We want the strain along [11-20] under uniaxial stress at which CoPtO2 (R-3m) has a density of 11.639 g/cm³. A tolerance of 0.010 g/cm³ is allowed. The runs use r2SCAN in VASP. Only -4.5, -3, -1.5 and 0 % can be used as settings.

The first run is at 0 %. It gives 11.558 g/cm³.

We try -3 % next, because the value is too low and stretching a crystal usually lowers its density. The run gives 11.730 g/cm³.

A straight line through the last two runs reaches the target at about -1.4 %. The nearest available setting is -1.5 %. It gives 11.643 g/cm³.

The result lies within the tolerance, so the search is over.